# The pressure at which La2ScAlO6 (P4/mmm) reaches the wanted volume per atom

In this part we want to find the pressure at which the volume per atom of La2ScAlO6 (P4/mmm) reaches 11.528 Å³, within 0.010 Å³. To answer this we ran calculations with LDA in Quantum ESPRESSO 7.5. Only the settings 0, 1.5, 3 and 4.5 GPa were possible for the runs.

The first run, at 0 GPa, gives 11.618 Å³. Since pressure lowers the volume per atom and our value was too high, it made sense to try 3 GPa next. That run gave 11.452 Å³. Following a straight line through the two latest points, the target should be at roughly 1.6 GPa. At 1.5 GPa, the closest setting available, we get 11.533 Å³. That is within the tolerance, so the search stops here.